The target is an electron affinity of 5.05 eV ± 0.04 eV for Sb2Te2Se (single layer). The biaxial strain in its plane is varied, and each setting is evaluated with r2SCAN in the unnamed plane-wave code. The runs are restricted to the settings 0, +1.2, +2.4 and +4.8 %.

At 0 %, the first calculation yielded 4.28 eV. The first run was made at the extreme end of the available settings, and its result was too low. Only settings on one side therefore remain, and +2.4 % was taken next. It gave 4.69 eV. From a straight line through the last two points, the target is expected at approximately +4.5 %, so the nearest available setting, +4.8 %, was used next, giving 5.07 eV. This lies within the tolerance, and the search was completed.